## Dependence of the Poisson's ratio of NaF (rock salt) on the share of Na replaced by K

To find the share of Na replaced by K for which the Poisson's ratio of NaF (rock salt) is 0.265 (within 0.001), I ran a series of PBEsol calculations in Quantum ESPRESSO. Only 0, 25, 50, 75 and 100 % can be used as settings.

At 100 %, the first calculation yields 0.272.

First run: an extreme setting, and the value is too high. There is nothing further out in that direction, so the search moves the other way. 50 % gives 0.261.

Drawing a straight line through the two most recent results puts the target at roughly 68 %. The nearest setting I can use is 75 %. It gives 0.268.

The neighbouring settings 50 % and 75 % give results on either side of the target of 0.265, and no setting between them is available. Neither result lies within the tolerance. The closest is 75 %, with 0.268, and a straight line through both results meets the target near 64 %.